What share of Ta replaced by Nb brings the lattice parameter a of TaC (rock salt) to 4.4736 Å? We accept anything within 0.0007 Å and find it with r2SCAN calculations in VASP. The settings we can run are 0, 25, 50, 75 and 100 %, and those are the only ones available to us.

We begin at 75 %, which gives 4.4774 Å.

The result is too high, and we need a second point to know which way to move. At 25 % we get 4.4708 Å.

From the last two runs, a linear estimate says about 46 %. We go to 50 %, as close as we can get, and the result is 4.4740 Å.

That is within the tolerance, and the search stops after three runs.

Laid out in order, the runs look like this.

| share replaced (%) | a (Å) |
|---|---|
| 75 | 4.4774 |
| 25 | 4.4708 |
| 50 | 4.4740 |